Our aim is a minimum direct gap of 2.79 eV for Cs2SnBrCl5 (I4mm), within 0.03 eV. The setting to vary is the thickness of a film with (100) faces, and each run is a PBEsol calculation in SIESTA. Runs can be done at 3.7, 7.4, 11.1 and 14.8 Å, but not at any setting in between or beyond.

Our starting point is 14.8 Å, which gives 2.26 eV. Starting at one end of the range gave a value below what we want. From here the search can only go one way, so we try 7.4 Å. The result is 2.57 eV. The change helped, just not enough, so we push on to 3.7 Å. The result there is 2.77 eV. This run at 3.7 Å, with 2.77 eV, is close enough to 2.79 eV, and the search ends here after three runs.